### On the choice of biaxial strain in the (001) plane that gives ZrHfO4 (Pc) a desired volume per atom

The question here is at which biaxial strain in the (001) plane the volume per atom of ZrHfO4 (Pc) reaches 10.899 Å³, within 0.010 Å³, and calculations with PBEsol in Quantum ESPRESSO are used to answer it. Runs are possible at no settings other than -1.5, -1, -0.5 and 0 %, so the question can be answered only to within the spacing of this set.

At 0 %, the starting point, the result is 11.114 Å³.

It is known that stretching a crystal usually gives it more volume. With the current value too high, this fixes the side on which the search must continue, and the run with -1 % returned 10.965 Å³.

Taking the last two results as lying on a straight line gives an estimate of about -1.44 % for the target. The closest setting available is -1.5 %, where the calculation gives 10.893 Å³.

With this value inside the tolerance, the search comes to an end.